Goal of this workflow: an in-plane stress of 1.0 GPa (within 0.1 GPa) for K4BrCl3 (Pmmm), reached by adjusting the biaxial strain in the (010) plane. Each run is an LDA calculation in CP2K. You can choose from -2.4, -1.2, +1.2 and +2.4 %. Other settings cannot be run.

At -1.2 %, the first calculation comes out at -0.7 GPa. So far the value is too low, and more stretching needs more tensile stress. That points to +1.2 % as the next setting, and it gives 0.6 GPa. Drawing a straight line through the last two points puts the target near +1.9 %. We run at +2.4 %, the closest setting we can use, and get 1.0 GPa. Since the value is within the tolerance, the workflow stops at this point.